Calculations with r2SCAN, run in the unnamed code, were used to find the strain along [001] under uniaxial stress that brings the minimum direct gap of GaCuW2O8 (P2) to 0.82 eV, allowing a deviation of 0.01 eV. For this question the available runs cover -3.6, -2.4, -1.2 and 0 % only.

At 0 %, the starting point, the calculation yields 0.70 eV. The opening run sat at the end of the available range and fell short of the target. Only one direction is left to try, so −2.4 % follows, with a result of 0.77 eV. A linear estimate from the last two results puts the target near −4.1 %, so the next run is at −3.6 %, the closest setting available, and gives 0.82 eV. With this the result falls inside the tolerance, so no further runs are needed.